Which of 13 films with (001) faces that contain molybdenum has a density of states near the Fermi level of 0.963 states/eV per atom, give or take 0.020 states/eV per atom? To answer this, we calculate the density of states near the Fermi level of one candidate after another, using PBE in GPAW.

From earlier calculations we know the mean nearest-neighbour distance of each candidate, and these values are collected in the table that follows.

```
candidate,crystal structure,film,mean nearest-neighbour distance (Å)
Ta2Mo3(001),–,"8 Å, Ta at the surface",2.70
Co2MoB4(001),Immm,12.4 Å,1.94
Mo3Ge4As2(001),–,"12 Å, As at the surface",2.71
Fe2MoB4(001),Immm,6.3 Å,1.95
NbMo2As3(001),–,"10 Å, Nb at the surface",2.52
TaMo2As3(001),–,"10 Å, Ta at the surface",2.52
TaWMoSi6(001),–,"10 Å, Ta at the surface",2.60
FeMo2As3(001),–,"10 Å, Fe at the surface",2.45
Ti2MoSi6(001),C222,13.0 Å,2.56
W7Mo2(001),–,"14 Å, Mo at the surface",2.70
Au2Mo3(001),–,"8 Å, Au at the surface",2.77
NbMoC2(001),–,"9 Å, Mo at the surface",2.14
MoGe2(001),–,"12 Å, Ge at the surface",2.68
```

For films with (001) faces that contain molybdenum, earlier results suggest that a larger mean nearest-neighbour distance mostly goes with a higher density of states near the Fermi level. This trend helps us decide which candidate to try next. We start with NbMoC2(001), whose density of states near the Fermi level comes out as 0.688 states/eV per atom. Since we are below the target, the next candidate should have a larger mean nearest-neighbour distance. We choose NbMo2As3(001), whose mean nearest-neighbour distance is 2.52 Å, and get 0.803 states/eV per atom. The result lies below the target. Following the rule of thumb, we pick a crystal whose mean nearest-neighbour distance is larger, namely Au2Mo3(001) (2.77 Å), and obtain 0.961 states/eV per atom. This matches the target of 0.963 states/eV per atom, so the search stops after three runs.